# Selection of crystals of space group R3m that contain sulfur by volume per atom

The aim is to identify, among 10 crystals of space group R3m that contain sulfur, a crystal whose volume per atom is 18.02 Å³ within 0.50 Å³. Calculations with MACE-MPA-0 in MACE are performed on one candidate at a time. Each candidate's mean atomic mass has been determined previously and is shown below.

| candidate | mean atomic mass (u) |
|---|---|
| NbVCS | 47.0 |
| LiBS2 | 20.5 |
| Mg2Zn2CdS5 | 45.2 |
| Mg4CdTeS4 | 46.5 |
| MgCdS2 | 50.2 |
| In2CS | 68.4 |
| Pt3SnPbTeS | 153.0 |
| NaVS2 | 34.5 |
| Cd5SeS4 | 76.9 |
| SrCaTeS | 71.8 |

For crystals of space group R3m that contain sulfur, the mean atomic mass and the volume per atom have been found to rise together in most cases, which informs the selection of the next candidate. For Cd5SeS4, the first candidate, the volume per atom is found to be 27.05 Å³. Because this value is above the target, the next calculation concerns NaVS2, whose mean atomic mass is lower, at 34.5 u. It returns 18.16 Å³. The result matches the target of 18.02 Å³, so this crystal is the one sought, found after two runs.